Goal: find the biaxial strain in the (10-10) plane at which the density of states near the Fermi level of VWS4 (P-6m2) reaches 0.278 states/eV per atom, within 0.004 states/eV per atom. Calculated with PBE+D3(BJ) in the unnamed code. Settings are limited to -3, -1.5, 0, +1.5 and +3 %. Other values cannot be run.

At 0 % the value is 0.316 states/eV per atom. Over the target. A second setting is needed, +1.5 %. Result is 0.291 states/eV per atom. Step helped, but too small. Continued to +3 %. Value: 0.271 states/eV per atom. None of the settings gives a result within the tolerance. The target, 0.278 states/eV per atom, lies between the results of the neighbours +1.5 % and +3 %. +3 % is nearest, with 0.271 states/eV per atom. A straight line between them gives about +2.5 % at the target.

Full list of runs, in sequence:

```
strain (%)  DOS within 0.2 eV of the Fermi level (states/eV per atom)
0                                                               0.316
1.5                                                             0.291
3                                                               0.271
```